Calculations with GPAW 26.7.0 at the HSE06@PBE level were used to find the biaxial strain in the (001) plane for which the minimum direct gap of AlBN2 (P-4m2) lies within 0.009 eV of 4.550 eV. The crystal structures were relaxed beforehand with a different method, PBEsol. Only a fixed set of settings could be run, namely -1.5, -1, -0.5 and 0 %.

The starting point was 0 %, where the value came out as 4.439 eV. Since the first result, taken at the outermost setting, was too low, only one direction was left to explore. The next run used -0.5 % and returned 4.484 eV.

A straight line through the last two runs reaches the target at about -1.23 %. The nearest available setting is -1 %, and it gave 4.528 eV. That step moved toward the target without reaching it. The next run, further on at -1.5 %, gave 4.575 eV. This search found no suitable setting. For the neighbouring settings -1.5 % and -1 %, the results lie on either side of 4.550 eV, each outside the tolerance. I take -1 %, at 4.528 eV, as the closest, and linear interpolation suggests about -1.23 %.